The task is to find the share of Ni replaced by Cu at which the lattice parameter b of Ni3Pt (Cmmm) reaches 7.1895 Å, within 0.0003 Å. Calculations with PET-OMat-S in UPET 0.3.1 answer it. The search is limited to 0, 4.17, 8.33 and 16.67 %. Runs cannot be made at any other setting.

A first calculation at 0 % gives 7.1887 Å. Run one sat at the edge of the available settings. It came out too low. The remaining candidates all lie on one side. Next is 8.33 %. Its value is 7.1910 Å. A linear estimate from the last two runs points to about 2.9 %. The closest setting that can be used is 4.17 %. The result there is 7.1895 Å. This lies within the tolerance. The search took three runs.